Goal: among 9 crystals of space group C2/c, one with a band gap of 1.6 eV, within 0.2 eV. Candidates run one by one with r2SCAN+D3(BJ)-ATM in the unnamed plane-wave code.

Earlier calculations give the mean nearest-neighbour distance of each candidate:

<table>
<tr><th>candidate</th><th>mean nearest-neighbour distance (Å)</th></tr>
<tr><td>Ta2S5</td><td>2.3049</td></tr>
<tr><td>CF4</td><td>1.3237</td></tr>
<tr><td>Ta2Se5</td><td>2.4432</td></tr>
<tr><td>LaBiO4</td><td>2.1182</td></tr>
<tr><td>YTaO4</td><td>1.9585</td></tr>
<tr><td>Ta2O5</td><td>1.8896</td></tr>
<tr><td>NaMgGaO3</td><td>1.9240</td></tr>
<tr><td>YNbO4</td><td>1.9504</td></tr>
<tr><td>NaMgBO3</td><td>1.6751</td></tr>
</table>

The choice is guided by earlier results for crystals of space group C2/c: where the mean nearest-neighbour distance is larger, the band gap is mostly smaller.

1. Start with Ta2Se5. Its band gap is 0.2 eV.
2. The value lies below the target, and a candidate with a smaller mean nearest-neighbour distance is taken: LaBiO4 (2.1182 Å), which gives 1.5 eV.

This is the crystal sought, found after two runs.